### Which of the crystals of two elements has the wanted elastic constant C44

To find a crystal with an elastic constant C44 of 175.1 GPa, within 7.0 GPa, among 11 crystals of two elements, we calculate the elastic constant C44 of the candidates one by one, with PBEsol+D3 in SIESTA.

Before choosing, we list the mean nearest-neighbour distance of each candidate, which earlier calculations have already provided.

<table>
<tr><th>candidate</th><th>structure</th><th>mean nearest-neighbour distance (Å)</th></tr>
<tr><td>MgBr2</td><td>CdI2 type</td><td>2.675</td></tr>
<tr><td>GaN</td><td>zinc blende</td><td>1.947</td></tr>
<tr><td>GaP</td><td>zinc blende</td><td>2.358</td></tr>
<tr><td>MgTe</td><td>wurtzite</td><td>2.774</td></tr>
<tr><td>Na2O</td><td>Pn-3m</td><td>2.154</td></tr>
<tr><td>AlN</td><td>zinc blende</td><td>1.892</td></tr>
<tr><td>GaAs</td><td>zinc blende</td><td>2.452</td></tr>
<tr><td>AlN</td><td>rock salt</td><td>2.020</td></tr>
<tr><td>NaH</td><td>rock salt</td><td>2.367</td></tr>
<tr><td>CdO</td><td>zinc blende</td><td>2.192</td></tr>
<tr><td>MgI2</td><td>CdI2 type</td><td>2.918</td></tr>
</table>

We are guided by earlier results for crystals of two elements, in which those with a larger mean nearest-neighbour distance mostly show a lower elastic constant C44. For MgTe, the first candidate, the elastic constant C44 is 9.1 GPa. That is too low, so we turn to a crystal with a smaller mean nearest-neighbour distance: CdO, whose mean nearest-neighbour distance is 2.192 Å. It gives 28.1 GPa. Since the value is too low, we pick a candidate with a smaller mean nearest-neighbour distance. That is AlN (zinc blende), at 1.892 Å, which yields 179.3 GPa. The search is complete after three runs, since this crystal meets the requirement.